**Matching a target longitudinal speed of sound within a set of crystals of two elements**

Among 10 crystals of two elements, one with a longitudinal speed of sound of 4.4 km/s ± 0.3 km/s is sought. Each candidate is calculated in turn, using rev-vdW-DF2 in VASP 6.6.1. Volume per atom from earlier calculations, by candidate:

\begin{tabular}{lrr}
\hline
candidate & structure & volume per atom (Å³) \\
\hline
CdSe & zinc blende & 29.125 \\
GeSe & rock salt & 22.415 \\
BP & wurtzite & 11.688 \\
CdO & rock salt & 13.342 \\
MnPt3 & Cu3Au type & 14.866 \\
RuSe2 & Pa-3 & 17.808 \\
CO & rock salt & 7.794 \\
ZnO & rock salt & 9.989 \\
AlCo & CsCl type & 11.400 \\
SiC & P6\_3mc & 10.446 \\
\hline
\end{tabular}

Among crystals of two elements, a larger volume per atom mostly goes with a lower longitudinal speed of sound, according to earlier results. The search uses this.

The first candidate is AlCo, with a longitudinal speed of sound of 7.3 km/s. A candidate with a larger volume per atom should bring the value down. The next one is MnPt3, whose volume per atom is 14.866 Å³, and it gives 4.5 km/s. This crystal satisfies the search for 4.4 km/s. Total: two runs.